We sought the biaxial strain in the (001) plane at which the band gap of Al4SbAs2P (Pmm2) reaches 1.046 eV, within 0.006 eV, using r2SCAN calculations in VASP. Runs can be carried out only at 0, +1, +2 and +3 %, with no intermediate settings.

The search starts at 0 % with a result of 1.003 eV. With the first run placed at one end of the range of settings and its result too low, all remaining candidates lie on a single side. Among them, +2 % comes next, and it gives 1.084 eV. A straight line through the last two runs reaches the target at about +1.1 %. The nearest available setting is +1 %, which gives 1.045 eV. The result lies close enough to 1.046 eV to fall within the tolerance, and no further runs are needed.